Finding the share of Ga replaced by Al that gives Ga4BiSb3 (Pmm2) a chosen transverse speed of sound

At which share of Ga replaced by Al does the transverse speed of sound of Ga4BiSb3 (Pmm2) reach 2.21 km/s, within 0.02 km/s? We answer this with PBEsol calculations in VASP. We can run the calculation only at 0, 25, 50, 75 and 100 %.

The search opens with a run at 75 %. It yields 2.35 km/s.

The value exceeds the target, and one point alone gives no direction. We therefore run at 50 % and find 2.21 km/s.

The value falls within the tolerance, which concludes the search.